PtSe2 (CdI2 type): which strain along [0001] under uniaxial stress gives a transverse strain of 0.17 %, to within 0.03 %? Calculations with PBE+D3(BJ) in VASP should answer this. Calculations are limited to the settings -2, -1, +1 and +2 %.

At -2 % the result is 0.35 %. -1 % next, because the value is too high and a crystal that is stretched in one direction usually shrinks across it. Result: 0.17 %. That meets the target of 0.17 % within tolerance. No further runs needed.